This entry follows a search among 10 crystals that contain oxygen for an onset of strong absorption of 3.206 eV, to within 0.100 eV. Each candidate was calculated in turn with PBEsol in VASP 6.6.1.

Earlier calculations give the following values of minimum direct gap for the candidates.

```
candidate,structure,minimum direct gap (eV)
Ta2MoO8,Cmm2,1.60
CaWO4,I4_1/a,3.99
CuCNO,P6_3mc,1.38
LaYAl2O6,P-3m1,3.69
MgO,rock salt,4.65
LaSeO,Cmce,1.33
TiO2,I4_1/amd,2.40
TiSnO3,P4mm,2.12
LiAlO2,R3m,2.00
Mg4ZnHgO6,P-3m1,1.17
```

Within crystals that contain oxygen, the minimum direct gap and the onset of strong absorption have mostly risen together in earlier results: a larger minimum direct gap, a higher onset of strong absorption. That helps decide where to look.

The search begins with MgO, which gives 5.399 eV. Too high, so we looked for a smaller minimum direct gap. The choice is TiSnO3, whose minimum direct gap is 2.12 eV, and the result is 2.383 eV. A straight-line estimate through the last two results lands at a minimum direct gap of about 2.81 eV. Since TiO2, at 2.40 eV, is closest among the rest, it was run next and gave 3.008 eV. That is too low, so a crystal with a larger minimum direct gap comes next: LaYAl2O6, with a minimum direct gap of 3.69 eV. It gives 4.666 eV. The search aimed at 3.206 eV and ends here without a hit. The results so far, together with the rule used to choose candidates, put the minimum direct gap of the wanted crystal between 2.40 eV and 3.69 eV. No untried candidate lies in that window. Of the crystals computed, TiO2 came closest, with 3.008 eV.